# Finding the pressure that gives V2AlC (P6_3/mmc) a target lattice parameter a

At which pressure does the lattice parameter a of V2AlC (P6_3/mmc) come to 2.835 Å, within 0.003 Å? This was determined from PBEsol calculations in GPAW 26.7.0. Apart from 0, 3, 6, 9 and 12 GPa, no settings are accessible to the runs.

Starting at 3 GPa, the result is 2.871 Å. The value so far is too high. Since pressure usually shortens the lattice parameters, the next run uses 9 GPa, which gives 2.843 Å. A straight line through the last two runs reaches the target at about 10.7 GPa. The nearest available setting is 12 GPa, which gives 2.830 Å. No setting was found that meets the tolerance. The target of 2.835 Å lies between the results for the neighbouring settings 9 GPa and 12 GPa, but neither result falls within tolerance. The closest is 12 GPa, with 2.830 Å. A straight line between the two results reaches the target at about 10.8 GPa.